A series of DD-r2SCANH calculations with the unnamed code was used to identify the share of Sc replaced by Y at which the band gap of CuScO2 (R-3m) comes to 4.315 eV, within 0.030 eV. Prior to these calculations, the geometries were relaxed with HSE06. Calculations are available only at the following settings: 0, 33.3, 66.7 and 100 %.

The first run, at 0 %, gives 3.990 eV.

A value below the target at the limiting setting restricted the search to the settings on the opposite side. Accordingly, 33.3 % was chosen for the second run, and it gave 4.123 eV.

Drawing a straight line through the two most recent runs gives an estimate of about 81 %. The nearest setting available is 66.7 %, which yields 4.327 eV.

This agrees with the target of 4.315 eV within the tolerance, and the search ends after three runs.